To determine the thickness of a film with (110) faces at which Mo (bcc) attains a mean nearest-neighbour distance of 2.658 Å, within 0.005 Å, a series of PET-OMAD-S calculations was carried out in UPET. Calculations are available only at 4.5, 8.9, 13.4 and 17.9 Å, so the search is confined to these settings.

At 17.9 Å, the initial run yields 2.670 Å.

With the first run placed at one end of the range of settings and its result too high, the remaining candidates all lay on one side, and the following run, at 8.9 Å, gave 2.629 Å.

As the target lies between the results for 8.9 Å and 17.9 Å, the intermediate setting 13.4 Å was calculated, with the result 2.656 Å.

That result falls within the tolerance, which brought the search to an end.